How the density of Ti2V2CN (C2/m) depends on biaxial strain in the (001) plane: status of the search

This part concerns Ti2V2CN (C2/m). Using r2SCAN calculations in VASP 6.6.1, I search for the biaxial strain in the (001) plane at which its density is 5.268 g/cm³, give or take 0.007 g/cm³. I can only run calculations at the following settings: -0.5, 0, +0.5 and +1 %.

At +1 % I get 5.213 g/cm³. The value so far was too low. Since stretching a crystal usually lowers its density, I moved to +0.5 %, on the side this points to, and obtained 5.249 g/cm³. The change was in the right direction but too small. At −0.5 %, further along, the result is 5.323 g/cm³. With the target bracketed by −0.5 % and +0.5 %, I chose 0 % between them. The result is 5.286 g/cm³. I found no setting that works. The target of 5.268 g/cm³ falls between the results for 0 % and +0.5 %, and there is no available setting between these two. Both results miss the tolerance. The closest is 0 %, at 5.286 g/cm³. Interpolating linearly, I estimate that the target would be reached at about +0.24 %.

The following table gathers the runs discussed above, listed in the sequence in which I performed them.

```
strain (%)	density (g/cm³)
1	5.213
0.5	5.249
-0.5	5.323
0	5.286
```